For VNi3 (I4/mmm), the thickness of a film with (100) faces is changed until the density of states near the Fermi level comes to 1.057 states/eV per atom, within 0.020 states/eV per atom. Method: r2SCAN. Program: VASP 6.6.1. Structures were relaxed with PBEsol before these calculations. Runs are available only at 3.5, 5.2, 7 and 8.7 Å.

At 5.2 Å, the first run gives 1.359 states/eV per atom. Too high. A second run at 3.5 Å shows which way to go. It gives 1.426 states/eV per atom.

The last step went the wrong way. The next run is at 7 Å, on the other side. It gives 1.158 states/eV per atom. Still short of the target, in the right direction. The next run is at 8.7 Å, giving 1.046 states/eV per atom. This is within the tolerance. The search ends.